I look for the biaxial strain in the (11-20) plane at which the mean nearest-neighbour distance of BaSi2 (CdI2 type) comes to 2.7337 Å, within 0.0020 Å, using r2SCAN in VASP. Runs were possible only at -1.5, -0.75, 0, +0.75 and +1.5 %, so the answer is limited to these settings.

Starting at 0 %, I get 2.7301 Å. The value so far is too low. Since stretching a crystal usually moves its atoms apart, I moved to +1.5 %, which gave 2.7407 Å. Drawing a straight line through the last two results, I expect the target at about +0.51 %. At +0.75 %, the nearest setting, I get 2.7351 Å. This is within the tolerance, so I stopped after three runs.